The question here is at which share of Al replaced by Sc the Young's modulus of AlN (zinc blende) reaches 136 GPa, within 5 GPa, and we answer it with PBEsol calculations in VASP 6.6.1. Now, runs can be done at 0, 25, 50, 75 and 100 %, but not at any other setting.

First we try 0 %. That gives 300 GPa. The first run lay at the limit of the available settings, and its value is too high. Of the settings left, 50 % is taken next. The result is 156 GPa. Since the last step went the right way without reaching the target, 75 % is next, and it gives 133 GPa. That is close enough, and with three runs made the search is finished. Interpolated between the runs, the setting for exactly 136 GPa would be about 71.7 %.